In this exercise, we search 11 crystals that contain tantalum for one with a shear modulus of 31.80 GPa, to within 3.00 GPa. Each candidate is calculated separately with SevenNet-0 in SevenNet.

From earlier calculations we already know the mean nearest-neighbour distance of every candidate. Here they are:

\begin{tabular}{lr}
\hline
candidate & mean nearest-neighbour distance (Å) \\
\hline
BaSrTa2O6 (Amm2) & 2.1923 \\
Ta2NbVC2 (P3m1) & 2.1385 \\
TiTaW2 (P2/m) & 2.7395 \\
Sr2TiTaO6 (Fm-3m) & 2.1724 \\
Ba4TiTa2FeO12 (I4/mmm) & 2.1514 \\
TaMoC2 (P-3m1) & 2.2430 \\
ScTaMnCo (P4mm) & 2.6332 \\
TaAgPt3 (Cm) & 2.7538 \\
TaPd (R-3m) & 2.8638 \\
TaW2C3 (P-6m2) & 2.2189 \\
Ta3V2N5 (P-6m2) & 2.1691 \\
\hline
\end{tabular}

Earlier results for crystals that contain tantalum show that those with a larger mean nearest-neighbour distance mostly have a lower shear modulus. We use this to guide the choice.

For Ta3V2N5, our first candidate, the calculation gives 74.92 GPa.

Since we are above the target, we move to a larger mean nearest-neighbour distance and try TiTaW2, with a mean nearest-neighbour distance of 2.7395 Å. This gives 38.17 GPa.

Drawing a straight line through the last two points, we expect the target at a mean nearest-neighbour distance of about 2.8384 Å. We pick TaPd, whose mean nearest-neighbour distance of 2.8638 Å is nearest, and get 33.57 GPa.

This lies within the tolerance of the target, so we have found our crystal.